The aim is to find the biaxial strain in the (100) plane that brings the Fermi velocity of MnFeNiPt (Pmmm) to 2.910 ×10⁵ m/s, within a tolerance of 0.004 ×10⁵ m/s. The calculations are carried out with revPBE in SIESTA. The geometries were not relaxed in these calculations but taken from an earlier relaxation with PBEsol. Only the settings -1, 0, +1 and +2 % were available for the calculations.

The series began at −1 %, with a result of 2.823 ×10⁵ m/s.

Since the first run already sat at the end of the range and fell short of the target, the only settings left to test are on the opposite side. Setting 0 % was taken next and gave 2.825 ×10⁵ m/s.

The last step went in the right direction but not far enough. The next run, at +1 %, gave 2.865 ×10⁵ m/s.

According to a linear estimate based on the last two runs, the target lies at about +2.1 %. The nearest possible setting is +2 %, and it gave 2.910 ×10⁵ m/s.

The result agrees with the target of 2.910 ×10⁵ m/s within the tolerance, so no further runs are needed. The search took four runs.